This search covered 11 crystals of space group P31m that contain phosphorus and sought a density of 4.70 g/cm³, within 0.07 g/cm³. Each candidate was calculated individually with PET-OMat-S+D3(BJ) using UPET. The table below gives the known mean atomic mass of each candidate.

```
candidate      mean atomic mass (u)
Al3Tl3SbAs2P3                 88.22
B6SbP5                        28.46
Al3Ga3Sb3As2P                 69.68
B6Sb5P                        58.72
Al3Tl3Sb2AsP3                 92.12
Ga3In3SbP5                    69.19
Zn6P3Br2Cl                    56.70
GaIn2B3P3N3                   38.89
Zn6P3BrCl2                    53.00
Ga3In3Sb5P                    99.45
Al3In3Sb2As3P                 77.06
```

Among crystals of space group P31m that contain phosphorus, a higher mean atomic mass had mostly gone with a higher density in earlier results, and this was used to select the next candidate. The calculation for B6SbP5, the first candidate, yielded 3.84 g/cm³. The value lay below the target, and the search moved to a higher mean atomic mass. The candidate Zn6P3BrCl2, with a mean atomic mass of 53.00 u, gave 3.89 g/cm³. As the result was too low, Al3In3Sb2As3P followed, with a higher mean atomic mass of 77.06 u. It gave 4.73 g/cm³. This crystal was accordingly the one sought, and no further candidates were examined after three runs.